A search of crystals that contain phosphorus for a given mean nearest-neighbour distance

Which of the 12 crystals that contain phosphorus has a mean nearest-neighbour distance of 2.521 Å? A result within 0.030 Å is accepted, and the mean nearest-neighbour distance is obtained for each candidate separately from PET-OMat-S calculations in UPET. Values of mean atomic mass, already available for all candidates, are listed here.

| candidate | mean atomic mass (u) |
|---|---|
| In5As2P3 (Cm) | 81.7 |
| P3N5 (Imm2) | 20.4 |
| BaFe2P2 (I4/mmm) | 62.2 |
| AlGaIn4As3P3 (Cm) | 72.8 |
| LaPO4 (P6_222) | 39.0 |
| AlGaIn4P6 (Pm) | 61.8 |
| B4Sb2AsP (Pm) | 49.1 |
| Cd2Sn2AsP3 (C2) | 78.8 |
| OsP2 (Pnnm) | 84.1 |
| Mg4SiSn3P8 (P3m1) | 45.6 |
| Al2Ga3P5 (Cm) | 41.8 |
| LaNi2P2 (I4/mmm) | 63.6 |

Earlier results for crystals that contain phosphorus show a tendency for a higher mean atomic mass to go with a larger mean nearest-neighbour distance, and this tendency guides the search.

The first candidate is Mg4SiSn3P8, and its mean nearest-neighbour distance is found to be 2.421 Å.

The value lies below the target. A candidate with a higher mean atomic mass is therefore needed, and B4Sb2AsP, with 49.1 u, is calculated, giving 2.068 Å.

The rule of thumb is not followed by B4Sb2AsP, whose result lies further from the target. Factors other than the mean atomic mass must therefore play a part, and the search is continued. Since the result falls short of the target, the next candidate should have a higher mean atomic mass. Cd2Sn2AsP3 is chosen (78.8 u), and 2.575 Å is obtained.

Drawing a straight line through the two most recent results places the target near a mean atomic mass of 75.6 u. The candidate closest to this is AlGaIn4As3P3 (72.8 u), which yields 2.506 Å.

This crystal meets the target within the tolerance, and no further candidates are examined after four runs.